There are 11 crystals that contain indium to choose from. We want one with a formation energy of -1.5491 eV/atom, give or take 0.0600 eV/atom. We calculate one candidate at a time with PBEsol in VASP.

We already have the volume per atom for each candidate from earlier calculations. Here they are.

```
candidate	structure	volume per atom (Å³)
AlInCu2O4	R-3m	11.764
YIn5N6	P31m	15.852
Ga4In3P7	R3m	22.317
Ga4InSb5	R3m	29.754
InBSbAs	Pm	22.621
Ga2In2TeSe3	Fmm2	25.674
Al3Ga2In3P8	Cm	22.074
In8NiAg3	C2	20.764
ScGaIn2N4	I-4	14.053
YZr2InN4	Cmmm	12.537
ZnInGe	half-Heusler	21.971
```

I used a trend from earlier results for crystals that contain indium. In these, a larger volume per atom mostly comes with a higher formation energy.

1. Our first candidate is Al3Ga2In3P8, with a calculated formation energy of -0.3735 eV/atom.
2. The value is too high, so the next crystal needs a smaller volume per atom. We try YZr2InN4 (12.537 Å³) and get -1.3186 eV/atom.
3. That value is too high. We move to a smaller volume per atom and take AlInCu2O4, whose volume per atom is 11.764 Å³. The result is -1.5725 eV/atom.

It meets the target within the tolerance. The search needed three runs to find this crystal.